Calculations with HSE06@PBE in GPAW serve to establish the biaxial strain in its plane at which Bi3SbTe6 (single layer) attains a band gap of 1.209 eV, within 0.010 eV. The crystal structures had been relaxed beforehand with PBEsol. The available runs are restricted to the settings 0, +0.5, +1 and +2 %.

The initial run is made at 0 % and gives 1.308 eV. Because the initial run was made at the extreme setting and its value was too high, the search could continue in one direction only. At +1 % the value is 1.207 eV. With this result the target of 1.209 eV is met within the tolerance, and the search ends. The setting for exactly 1.209 eV, interpolated between the runs, is about +0.980 %.